# Finding the strain along [111] under uniaxial stress that gives ZnS (zinc blende) the right mean nearest-neighbour distance

The question is which strain along [111] under uniaxial stress gives ZnS (zinc blende) a mean nearest-neighbour distance of 2.3283 Å, within a tolerance of 0.0005 Å. Each step is a calculation with PBE+D3(BJ), carried out in GPAW 26.7.0. Because runs can only be performed at -1, -0.5, 0, +0.5 and +1 %, the question comes down to choosing among these settings.

A first calculation at -1 % yields 2.3201 Å. So far the result is too low. Physics offers a guide here: stretching a crystal usually moves its atoms apart. Following that hint, the next run uses -0.5 % and yields 2.3241 Å. Fitting a straight line to the last two points puts the target near +0.02 %. At 0 %, the nearest setting available, the result is 2.3282 Å. The result sits close enough to the target to count as a hit, and the search finishes after three runs.

Here is the full set of runs, in the order in which they were performed.

| strain (%) | mean nearest-neighbour distance (Å) |
|---|---|
| -1 | 2.3201 |
| -0.5 | 2.3241 |
| 0 | 2.3282 |